Among 13 crystals of space group P-42_1m, a crystal is sought whose band gap is 3.80 eV, to within 0.20 eV. For this purpose the band gap is calculated candidate by candidate with r2SCAN using GPAW. The table below lists the mean nearest-neighbour distance of the candidates, as obtained in earlier calculations.

\begin{tabular}{lr}
\hline
candidate & mean nearest-neighbour distance (Å) \\
\hline
SiGeO4 & 1.793 \\
HfSiO4 & 1.836 \\
BaSe3 & 2.631 \\
Sr2MgSi2O7 & 1.811 \\
AlAgTe2 & 2.779 \\
Na2SrSiS4 & 2.393 \\
YAgTe2 & 2.928 \\
HfNbO4 & 2.038 \\
AgInTe2 & 2.878 \\
Sr2CdSi2O7 & 1.827 \\
GaAgTe2 & 2.803 \\
Cu3Se2 & 2.443 \\
NaGe5 & 2.542 \\
\hline
\end{tabular}

For crystals of space group P-42_1m, a larger mean nearest-neighbour distance has mostly been found to go with a smaller band gap in earlier results, and the choice of the next candidate is guided accordingly.

For the first candidate, Na2SrSiS4, the calculation gives 3.39 eV. A crystal with a smaller mean nearest-neighbour distance is needed because the last value is too low. The choice falls on HfNbO4 (mean nearest-neighbour distance 2.038 Å), which gives 0.00 eV. The calculation for HfNbO4 leads away from the target, contrary to the rule of thumb. Other factors besides the mean nearest-neighbour distance must be involved, and the search is resumed. Since the value falls short of the target, a candidate with a smaller mean nearest-neighbour distance is chosen, namely Sr2MgSi2O7 (1.811 Å). The calculation yields 5.28 eV. From a straight line through the two most recent results, a mean nearest-neighbour distance of about 1.875 Å is expected to meet the target. The next candidate is HfSiO4, whose mean nearest-neighbour distance of 1.836 Å comes closest, and the result is 3.69 eV. The result lies within the tolerance of the target, so this is the crystal that was looked for, and the search is concluded after four runs.